For As2Se3 (C2/m), the pressure is sought at which the volume per atom equals 22.8 Å³ within a tolerance of 0.1 Å³. The calculations use rev-vdW-DF2 in VASP 6.6.1. At settings other than 0, 1.5, 3 and 4.5 GPa, no runs could be done.

A first run is made at 0 GPa. It gives 23.8 Å³. The current result is too high, and pressure lowers the volume per atom. This fixes the side on which the next setting is chosen. At 3 GPa the calculation gives 22.1 Å³.

A straight line through the last two runs reaches the target at about 1.8 GPa. The nearest available setting is 1.5 GPa, which gives 22.8 Å³. The deviation from the target is now within the tolerance, and the search is concluded.